Here is how I searched 9 crystals that contain iodine for a minimum direct gap of 3.834 eV, within 0.030 eV. The runs used AM05 in Quantum ESPRESSO, one candidate at a time. The structures were relaxed first, with r2SCAN. These calculations used them as they were. These are the known mean atomic masses of the candidates:

```
candidate       mean atomic mass (u)
Cs2HI (P4/mbm)                  98.4
NaIO3 (R3m)                     39.6
CsBaI3 (Pnma)                  130.2
CsIO3 (R3m)                     61.6
KICl2 (R-3m)                    59.2
KIO3 (R3m)                      42.8
CsICl2 (R-3m)                   82.7
RbIO3 (R3m)                     52.1
RbICl2 (R-3m)                   70.8
```

Earlier results for crystals that contain iodine show that those with a higher mean atomic mass mostly have a larger minimum direct gap. I used that to pick the next candidate.

First up was RbICl2. The result was 2.391 eV. That falls short. A crystal with a higher mean atomic mass should help, so I ran CsBaI3, whose mean atomic mass is 130.2 u. It gave 3.821 eV. This one fits, so I stopped here.